Runs with r2SCAN in VASP 6.6.1 were carried out on Si5Sn (P2_1/m) to find the biaxial strain in the (001) plane that gives an in-plane stress of -2.8 GPa, within 0.4 GPa. Calculations can be carried out only at the following settings: -2, -1, +1 and +2 %.

A first run was made at +1 %, giving 1.9 GPa.

With the value so far being too high, the search is moved towards -2 %, because more stretching needs more tensile stress. This run gives -3.9 GPa.

According to a straight line through the last two points, the target lies at about -1.4 %. A run at the nearest setting, -1 %, yielded -1.9 GPa.

The search is concluded without a suitable setting being found. The target, -2.8 GPa, falls between the results for -2 % and -1 %, but both lie outside the tolerance. The best result is -1.9 GPa, obtained with -1 %, and the target would be reached at about -1.4 % by linear interpolation.